Among 10 films that contain barium, a crystal is sought whose ionisation energy equals 4.1 eV to within 0.1 eV. Candidates are calculated one after the other with HSE06@PBE in GPAW 26.7.0. The calculations were performed on structures relaxed beforehand with PBEsol.

The table below gives, for each candidate, the band gap from earlier calculations.

```
candidate,crystal structure,film,band gap (eV)
BaCSNCl(010),P2_1/m,9.1 Å,5.2
BaSrTe2(110),–,"10 Å, Sr at the surface",2.4
BaCa2S3(11-20),P-3m1,8.3 Å,3.3
Ba2ZrS4(100),I4/mmm,4.9 Å,2.9
Ba2SnO4(001),I4/mmm,6.6 Å,3.7
BaCa2As2(100),Cmc2_1,4.6 Å,1.3
BaCdPF(100),P4/nmm,8.6 Å,1.8
BaSiN2(001),Cmce,3.8 Å,2.4
BaIF(100),P4/nmm,9.2 Å,4.6
Ba2LiReO6(110),Fm-3m,11.4 Å,3.3
```

Within films that contain barium, earlier results show a higher ionisation energy mostly accompanying a larger band gap, which guides the selection. A first calculation for BaCSNCl(010) yields 6.4 eV. Since the value is too high, a candidate with a smaller band gap follows, namely BaSrTe2(110) with 2.4 eV. The calculation gives 4.8 eV. With the value too high, BaCdPF(100) is chosen next for its smaller band gap of 1.8 eV. Its result is 4.1 eV. The search is complete, since this crystal meets the target, 4.1 eV.